The question for FeP (Pnma) is at which biaxial strain in the (010) plane its volume per atom reaches 11.151 Å³, within 0.009 Å³. We answer it with PET-OMat-S calculations in UPET. The setup allows runs at -3, -2, -1 and 0 % only, and nothing in between.

The search begins at -1 %, with a result of 11.233 Å³.

Our current value was too high. Physics helps here: stretching a crystal usually gives it more volume. That fixes the side of the next setting, -3 %, and the run there gave 11.149 Å³.

This lies close enough to the target value of 11.151 Å³, so no further runs are needed.

For exactly 11.151 Å³, interpolation between the runs gives a setting of about -2.95 %.